**Screening crystals of three elements for a target effective hole mass**

The question was which of 14 crystals of three elements had an effective hole mass of 1.2 mₑ, within 0.1 mₑ. The effective hole mass was calculated with WC in FLEUR, one candidate at a time. All structures used here had first been relaxed with LDA. Values of the band gap, known for each candidate from earlier work, are given in the table below.

```
candidate            band gap (eV)
Na2Mg3Te4 (P-43m)              2.2
MgSnO3 (R-3)                   2.9
Na2Cd3Te4 (P-43m)              1.0
ZrGeO4 (Pmmn)                  1.3
SiCO4 (Cmmm)                   2.2
Rb3ICl2 (P-6m2)                3.6
Sc4InN5 (R-3m)                 0.4
Zn6SnO8 (Fm-3m)                1.2
LuNbO4 (P-4m2)                 1.3
Na3ICl2 (P-6m2)                2.6
ScInN2 (Pmmn)                  1.7
CsKO (half-Heusler)            1.9
ZrTiO4 (I-4m2)                 2.3
Al3AsP2 (P3m1)                 1.2
```

In choosing among the candidates, use was made of earlier results for crystals of three elements: those with a larger band gap had mostly shown a larger effective hole mass.

The first crystal calculated was Na3ICl2. Its effective hole mass came out at 0.6 mₑ. As the value was below the target, Rb3ICl2 was calculated next, having a larger band gap, 3.6 eV. It gave 1.2 mₑ. The crystal examined last was accordingly the one being looked for.